For ZnS (zinc blende) we set out to find the share of Zn replaced by Cu at which its Poisson's ratio reaches 0.426, within 0.004, by calculation with PET-OMAD-S in UPET. Our runs are restricted to 0, 25, 50, 75 and 100 %, which means any answer must come from among these points.

At 75 %, the first calculation returned 0.415. The result lay too low. To learn which way to move, we ran a second calculation at 25 %, giving 0.362.

Because the last step had led the wrong way, we reversed direction and ran at 100 %, obtaining 0.424. That is close enough to the target of 0.426, and no further runs were needed.